Task: which of 10 crystals that contain gallium has a band gap of 2.4 eV, within 0.1 eV? We calculate the band gap with PBEsol in VASP 6.6.1, one candidate at a time.

For each candidate, the formation energy is known from earlier work. Here are the values.

| candidate | formation energy (eV/atom) |
|---|---|
| AlGaIn4Bi4P2 (C222) | 0.03 |
| Al2Ga5As5P2 (R3m) | -0.37 |
| ScGa2In3As6 (Cm) | -0.30 |
| MnCr3GaIn (P4mm) | 0.08 |
| Ga3InSb2P2 (Fmm2) | -0.16 |
| Al4GaN5 (R3m) | -1.32 |
| Al2Ga5Sb4As3 (R3m) | -0.19 |
| Sc2GaN3 (Pm) | -1.29 |
| YGa2In3N6 (P3m1) | -0.23 |
| AlGa3In2Sb6 (Pmm2) | -0.09 |

This rule holds for crystals that contain gallium in earlier results: if the formation energy is higher, the band gap is mostly smaller. It guides the search.

Candidate 1 is Ga3InSb2P2. We get a band gap of 0.0 eV. This falls short. We try Sc2GaN3, with a lower formation energy of -1.29 eV/atom. It gives 2.4 eV. So this crystal is the one we wanted. We stop.